### Search among crystals that contain lithium for a target band gap

This search looks among 10 crystals that contain lithium for a band gap of 2.230 eV, within 0.100 eV, calculating one candidate at a time with PBE in VASP 6.6.1.

Earlier calculations give the mean nearest-neighbour distance for each candidate, as listed below.

```
candidate	structure	mean nearest-neighbour distance (Å)
RbLiTa2O6	R3m	2.03
LiCd	WC type	2.99
LiCoAs	P4/nmm	2.46
SrCaLi8B4O12	P2/m	1.65
Li2NbSbO6	P4/mmm	2.12
BaLiBiTeO6	F-43m	2.14
Li2LuMg	Heusler	3.05
Li8TiO6	R-3	1.94
LiInO2	R-3m	2.23
LiZrHfBiO6	I-4	2.16
```

In earlier results for crystals that contain lithium, crystals with a larger mean nearest-neighbour distance mostly show a smaller band gap, and the candidates are chosen accordingly.

The first candidate is RbLiTa2O6, with a band gap of 2.716 eV. Too high. Next comes LiZrHfBiO6, whose mean nearest-neighbour distance is larger at 2.16 Å, and it gives 2.256 eV. The search is complete, since this crystal's result is within the tolerance.